**Finding the share of Ga replaced by Al that gives GaInN2 (Pm) a chosen lattice parameter b**

This search uses LDA in SIESTA to find the share of Ga replaced by Al at which GaInN2 (Pm) reaches a lattice parameter b of 3.283 Å within 0.002 Å. Runs were not possible at arbitrary settings. We could use 0, 25, 50, 75 and 100 % and no others.

The first run, at 0 %, gives 3.329 Å. With the starting setting at one extreme and its result too high, the remaining options all lay in one direction. Following that direction, 25 % was run next and gave 3.316 Å.

A linear estimate from the last two runs puts the target at roughly 88 %. The nearest setting available is 100 %, and the run there yields 3.283 Å. That is close enough to the target of 3.283 Å, and no further runs were needed. In total the search took three runs.